HfTiO4 (Pc): finding the right strain along [001] under uniaxial stress for a target transverse strain

Looking for the strain along [001] under uniaxial stress that puts the transverse strain of HfTiO4 (Pc) at 0.215 % to within 0.040 %, using PBEsol calculations in VASP. The available settings are limited to -1.5, -0.75, +0.75 and +1.5 %, and the answer must be sought among these.

First run at +1.5 %: -0.412 %.

With the value too low and knowing that a crystal that is stretched in one direction usually shrinks across it, we step over to -0.75 %. That run gives 0.226 %.

That matches 0.215 % within the tolerance. Search finished.